Biaxial strain in the (10-10) plane needed for a given volume per atom in In4AsP3 (R-3m)

Question: at which biaxial strain in the (10-10) plane does the volume per atom of In4AsP3 (R-3m) reach 20.74 Å³, within 0.03 Å³? Calculations with PBEsol in VASP 6.6.1 answer it. Runs are possible only at the following settings: -2.4, -1.6, -0.8 and 0 %.

At 0 % the first run gives 20.91 Å³.

So far the value is too high, and stretching a crystal usually gives it more volume. Hence the next run uses −1.6 %. Result: 20.55 Å³.

By a straight line through the last two points, the target lies at about −0.76 %. −0.8 % is nearest and gives 20.73 Å³.

The result is close enough to 20.74 Å³, and the search is complete after three runs.